This section searches for the pressure that brings the change in volume per atom of Be (hcp) to -4.4 %, within 0.2 %. All runs use r2SCAN+D4 in VASP. The calculations are possible at 1.5, 3, 4.5 and 6 GPa and at no other setting.

We begin with a run at 3 GPa, which gives -2.3 %. This is too high, and one run does not show which way to move, so we make a second run at 1.5 GPa. It gives -1.2 %.

We fit a straight line to the last two runs and find the target at roughly 5.9 GPa. Running at 6 GPa, the nearest available setting, gives -4.3 %. This lies within the tolerance of the target, so the search ends after three runs.